Calculations with WC in GPAW 26.7.0 were used to find the strain along [001] under uniaxial stress giving SiGe5N8 (Pm) a band gap of 2.381 eV, within 0.006 eV. The structures used here came from an earlier relaxation with r2SCAN. Only the settings -0.75, 0, +0.75 and +1.5 % were available for the runs.

The first run, at 0 %, gave 2.480 eV. The value was too high. With only one run, the direction was unknown, so a second run followed at +1.5 %, giving 2.383 eV. With this the target was reached within the tolerance. The search took two runs in total.